The mean nearest-neighbour distance of SiO2 (rutile) as a function of share of Si replaced by Ge

Using VASP 6.6.1 with PBEsol, we search for the share of Si replaced by Ge giving SiO2 (rutile) a mean nearest-neighbour distance of 1.782 Å, within 0.004 Å. Any run has to use one of 0, 25, 50, 75 and 100 %.

First, at 75 %: 1.831 Å. The value is above the target. With only one point, the direction is unclear, so we try 25 % and get 1.781 Å. The target of 1.782 Å is thus met within the tolerance after two runs.